### A target quasiparticle mass enhancement among crystals that contain aluminium

Here's a search through 9 crystals that contain aluminium for a quasiparticle mass enhancement of 1.066 (tolerance 0.007). Each quasiparticle mass enhancement is a PBEsol+DMFT calculation in w2dynamics, done one candidate at a time. For the geometries, I used structures that had already been relaxed with r2SCAN, a different method. The DMFT results are for the paramagnetic state at 600 K.

From earlier calculations we already know the maximum lasting d-shell moment of every candidate:

```
candidate    structure  max. lasting moment of a d shell (μB)
Al4Ni3Ag          Cmmm                                  0.041
NbAl3       Cu3Au type                                  0.105
HfAlNi2        Heusler                                  0.088
TaAl3Ni2        P4/mmm                                  0.030
TiNbAl4           Amm2                                  0.098
Ti2Al         P6_3/mmc                                  0.299
Nb6AlSb           Pm-3                                  0.172
AlCoGe            Imma                                  0.125
AlNi2AgTe4       I-42m                                  0.245
```

For crystals that contain aluminium, earlier results suggest that those with a larger maximum lasting d-shell moment mostly have a larger quasiparticle mass enhancement too. That helps narrow down which candidate to try.

1. I started with Ti2Al, which gives 1.262.
2. Too high. Moving to a smaller maximum lasting d-shell moment, the next candidate is Nb6AlSb (0.172 μB), which gives 1.128.
3. Drawing a straight line through the previous two points, the target should be near a maximum lasting d-shell moment of 0.113 μB. The nearest remaining candidate is NbAl3, at 0.105 μB, which gives 1.067.

It's within the tolerance, so this is the one. Total: three runs.